## Finding the biaxial strain in the (001) plane that gives Pd (fcc) the right Drude plasma energy

This search looks for the biaxial strain in the (001) plane that brings the Drude plasma energy of Pd (fcc) to 7.200 eV, to within 0.010 eV, using PBE in VASP. Because runs can only be performed at -3, -2, -1 and 0 %, the question comes down to choosing among these settings.

The search begins at 0 %, where the result is 7.024 eV. Since the opening run was already at an extreme setting and fell short, the search could only move in one direction from there. It turned next to −1 %, which yields 7.094 eV.

That moved in the right direction without quite getting there, and a run further on at −3 % gives 7.238 eV. Since the results at −3 % and −1 % bracket the target, the search moves to −2 %, in between them, and obtains 7.202 eV. The result sits close enough to the target to count as a hit, and the search finishes after four runs.